The task: among 10 crystals of space group R3, find a crystal with a longitudinal speed of sound of 4.612 km/s, within 0.060 km/s. The chgnet package with CHGNet 0.3.0 calculates one candidate after another. We start from the mean atomic mass of each candidate, which the table gives:

| candidate | mean atomic mass (u) |
|---|---|
| Ti2MnSnO6 | 36.5 |
| InFe2BiO6 | 53.1 |
| MgTi2NiO6 | 27.5 |
| Fe2RuBiO6 | 51.8 |
| AlFe2BiO6 | 44.4 |
| ZrFe2PbO6 | 50.6 |
| Li2NbVO6 | 25.4 |
| Li2NbBiO6 | 41.2 |
| ScFeBi2O6 | 61.5 |
| VIr3O6 | 72.4 |

Among crystals of space group R3, a higher mean atomic mass mostly goes with a lower longitudinal speed of sound, as earlier results show. The search uses this to choose its candidates.

1. The first candidate, Li2NbVO6, gives 5.846 km/s.
2. Since the value is too high, we choose AlFe2BiO6, with a higher mean atomic mass of 44.4 u. The calculation gives 5.463 km/s.
3. The result lies above the target. We therefore turn to ScFeBi2O6, whose mean atomic mass of 61.5 u is higher, and obtain 4.235 km/s.
4. Joining the last two results by a straight line, we expect the target at a mean atomic mass of about 56.3 u. InFe2BiO6, at 53.1 u, lies nearest and gives 4.615 km/s.

So the search ends here, with the crystal it looks for.